We seek the pressure at which ZnBeS2 (P-4m2) has a minimum direct gap of 3.079 eV, within 0.006 eV. The answer comes from PBEsol calculations in GPAW. We can compute results at 0, 1.5, 3 and 6 GPa, and at no other setting.

The first run, at 0 GPa, gives 3.193 eV. The search started from an extreme setting. That run gave a value that was too high. All remaining settings therefore lie on one side. The next choice was 3 GPa, which gave 3.132 eV.

Drawing a straight line through the last two results gives about 5.6 GPa. The run at 6 GPa, the nearest setting, yields 3.077 eV. This meets the target of 3.079 eV within the tolerance. The search ends after three runs.